## Selecting from crystals that contain gallium by formation energy

Which of the 13 crystals that contain gallium reaches a formation energy of -0.3806 eV/atom, within 0.0200 eV/atom, follows from calculations with PET-MAD-S 1.6 in UPET, run for one candidate at a time.

For every candidate, the mean atomic mass is already known and appears in the table.

<table>
<tr><th>candidate</th><th>structure</th><th>mean atomic mass (u)</th></tr>
<tr><td>AlGa2AsN4</td><td>Pm</td><td>37</td></tr>
<tr><td>AlGa4Sb5</td><td>Imm2</td><td>91</td></tr>
<tr><td>GaInSbAs</td><td>Pm</td><td>95</td></tr>
<tr><td>Al3Ga3AsP5</td><td>Cm</td><td>43</td></tr>
<tr><td>Ga4BiSb3</td><td>P-43m</td><td>107</td></tr>
<tr><td>Al3Ga2In3N8</td><td>P3m1</td><td>42</td></tr>
<tr><td>AlGaInSb3</td><td>Imm2</td><td>96</td></tr>
<tr><td>Ga2BSb2As</td><td>I-4m2</td><td>78</td></tr>
<tr><td>Ga4SbAs3</td><td>P-43m</td><td>78</td></tr>
<tr><td>AlGa3In4Sb4As4</td><td>R3m</td><td>93</td></tr>
<tr><td>Al2GaN3</td><td>Pm</td><td>28</td></tr>
<tr><td>Zr2Ga</td><td>I4/mcm</td><td>84</td></tr>
<tr><td>AlGaIn4N6</td><td>P3m1</td><td>53</td></tr>
</table>

The search relies on a trend from earlier results for crystals that contain gallium: where the mean atomic mass is higher, the formation energy is mostly higher as well.

The search starts with Ga2BSb2As, whose formation energy comes out at 0.4146 eV/atom.

The result exceeds the target. The search moves to a lower mean atomic mass and takes Al2GaN3 (28 u), which gives -1.3172 eV/atom.

A linear estimate from the last two results places the target near a mean atomic mass of 55 u. The closest candidate left is AlGaIn4N6, at 53 u, which yields -0.3822 eV/atom.

The search ends here, after three runs, with this crystal as the answer.